The aim is to find, among 12 crystals of space group R32, one with a density of 5.2 g/cm³ (tolerance 0.1 g/cm³). Candidates are calculated one by one using SevenNet-0 in SevenNet. The mean atomic mass of each candidate is already known and is listed below.

<table>
<tr><th>candidate</th><th>mean atomic mass (u)</th></tr>
<tr><td>KNb2CuO6</td><td>38.45</td></tr>
<tr><td>KBe2BO3F2</td><td>17.10</td></tr>
<tr><td>SrHfGa2O6</td><td>50.16</td></tr>
<tr><td>Ag3BO3</td><td>54.63</td></tr>
<tr><td>KLiNb2O6</td><td>32.78</td></tr>
<tr><td>LaLuSc2O6</td><td>49.98</td></tr>
<tr><td>Ba3Cu3SiGe2</td><td>86.22</td></tr>
<tr><td>LaDyAl2O6</td><td>45.14</td></tr>
<tr><td>InBiO3</td><td>74.36</td></tr>
<tr><td>LaSc2SbO6</td><td>44.66</td></tr>
<tr><td>ScGaO3</td><td>32.54</td></tr>
<tr><td>GaInO3</td><td>46.51</td></tr>
</table>

Earlier results for crystals of space group R32 show that those with a higher mean atomic mass mostly have a higher density, and this guided the choice of candidates.

KLiNb2O6 is calculated first and gives 4.3 g/cm³.

To bring the value up, a candidate with a higher mean atomic mass is needed. LaSc2SbO6, whose mean atomic mass is 44.66 u, gives 5.5 g/cm³.

Draw a straight line through the last two results. It reaches the target near a mean atomic mass of 41.69 u. The closest remaining candidate is KNb2CuO6 (38.45 u), and it gives 5.2 g/cm³.

The search ends with this crystal, whose result is within the tolerance.